Our question: which of 10 crystals that contain tin has a band gap of 1.965 eV, within 0.100 eV? We calculate the band gap for one candidate at a time, with rSCAN in GPAW. A note on structures. These were relaxed with PBE before the calculations here.

The mean atomic mass needs no new calculation. Here are the known values for all candidates.

```
candidate         structure  mean atomic mass (u)
TiSnS4                I-4m2                  49.1
Cs2SnCl6              Fm-3m                  66.4
GeSn            zinc blende                  95.7
SnS2                  Fd-3m                  60.9
SiSn                   P3m1                  73.4
SiGe2SnS5                Cm                  50.3
Cs2SnICl5              I4mm                  76.5
HfSi2SnO8              Immm                  40.1
TaGe3Sn4               P3m1                 109.2
RbSnBr3    cubic perovskite                  88.8
```

Among crystals that contain tin, a higher mean atomic mass mostly goes with a smaller band gap. This guides our choice.

The first candidate is TaGe3Sn4. Its band gap comes out at 0.000 eV.

With the result below the target, the search moved to Cs2SnICl5, whose mean atomic mass is lower at 76.5 u, and obtained 2.010 eV.

This crystal meets the target, 1.965 eV, and we stop after two runs.